For ScGa2InO6 (R3) we ask which biaxial strain in the (0001) plane gives a minimum direct gap of 3.031 eV within 0.010 eV. The answer comes from a series of LDA calculations carried out in CP2K 2026.2. The crystal structures were relaxed beforehand with a different method, PBEsol. Keep in mind that runs are possible only at -3, -2, -1 and 0 %.

The starting run at 0 % comes out at 2.836 eV. With the first run at one end of the range giving too low a value, the search can only continue toward the other end. The next step is −2 %, which yields 2.982 eV. The linear estimate from the two latest results is about −2.7 %. The closest setting to that is −3 %, which gives 3.028 eV. Since this lies within the tolerance, we stop here.